Our question: which of 9 single layers has an electron affinity of 4.65 eV, within 0.03 eV? We calculate the electron affinity for one candidate at a time, with PBEsol in PySCF. The structures used here were not relaxed with the same method. They had been relaxed with r2SCAN first. Before we start, here is the band gap of each candidate, taken from earlier calculations.

```
candidate  band gap (eV)
Sb2AsPSe8            0.5
Sb2AsPS8             0.9
BiSbTe2Se            0.7
Sb2AsPO8             3.7
Pt2SnS6              1.6
WTe2                 1.0
Pt2SnTe6             0.4
Hf2TeSeS2            0.5
Pt2SnSe6             1.1
```

Among single layers, a larger band gap mostly goes with a smaller electron affinity. This guides our choice.

Our first calculation is for Pt2SnSe6. It gives 4.37 eV. Since the value is too low, a crystal with a smaller band gap is chosen next. This is BiSbTe2Se, with 0.7 eV, and it gives 4.61 eV. To bring the value up, the next candidate has a smaller band gap: Sb2AsPSe8 (0.5 eV). The result is 4.65 eV. So this is the crystal that matches the target of 4.65 eV. The search ends.